You wanted to know at which share of Zr replaced by Hf ZrSiGe (F222) has a volume per atom of 16.61 Å³, to within 0.02 Å³. I ran PBEsol in GPAW 26.7.0 at several settings to find out. The setup allows runs at 0, 25, 50, 75 and 100 %, but not at any other setting.

Starting at 50 %, the calculation gave 16.71 Å³. The value was above the target, so I added a run at 75 % to see the direction. That gave 16.62 Å³. This lands close enough to the target of 16.61 Å³, and the search ended after two runs.